# Setting the band gap of Ca2TaBiO6 (I4/m): a search over pressure

Ca2TaBiO6 (I4/m): the pressure is sought at which the band gap equals 2.267 eV within 0.008 eV. Runs use LDA in the unnamed plane-wave code. The available settings are limited to 0, 2, 4 and 8 GPa.

Starting at 8 GPa, the calculation gives 2.190 eV.

The first run used the setting at one end of the range, and its value came out too low. That leaves only the settings on one side, so 4 GPa is tried next. It gives 2.267 eV.

The result lies within tolerance. Total: two runs.